A strain normal to the plane of 0.471 %, within 0.050 %, is targeted for Ti2Si3Ge (P2/c) by varying the biaxial strain in the (001) plane. All runs were made in VASP with PBEsol. Calculations can be carried out at -2, -1, +1 and +2 % only.

A first calculation was made at -1 %, giving 0.242 %.

The value so far is too low. Since a crystal that is stretched in a plane usually gets thinner across it, the next run uses -2 %, which gives 0.502 %.

The run at -2 % gives 0.502 %, which is within the tolerance. The search is therefore complete after two runs.